For Pd3PtSi2Ge2 (Pm), the pressure is varied until the lattice parameter b equals 3.533 Å within 0.003 Å. All runs use r2SCAN in VASP. The available settings are limited to 0, 2, 4 and 6 GPa.

At 0 GPa, the first result is 3.569 Å.

The value so far is too high. Since pressure usually shortens the lattice parameters, 4 GPa was run next. It gave 3.534 Å.

With this, the target of 3.533 Å is matched within the tolerance. The search ends here.